At which strain along [110] under uniaxial stress does the band gap of WO3 (P4/ncc) come to 1.298 eV, within 0.030 eV? I answered this with revTPSS calculations in VASP. Before these calculations, the crystal structures were relaxed with r2SCAN. The settings are limited to -3, -1.5, 0, +1.5 and +3 %, so any run has to use one of them.

My first run was at +1.5 %. It gave 0.841 eV. The result lies below the target, but one run says nothing about the direction, so I added a run at +3 %. That gave 0.512 eV. A straight line through the last two runs reaches the target at about -0.6 %. The nearest setting available is 0 %, and it gave 1.143 eV. That moved toward the target without reaching it. I continued to -1.5 % and got 1.242 eV. A linear estimate from the last two runs points to about -2.3 %. I used -3 %, the closest available setting, and it gave 1.318 eV. Since this lies within the tolerance, no further runs were needed. The search took five runs in total.

The table below lists every run described above, in the order in which I made them.

```
strain (%),band gap (eV)
1.5,0.841
3,0.512
0,1.143
-1.5,1.242
-3,1.318
```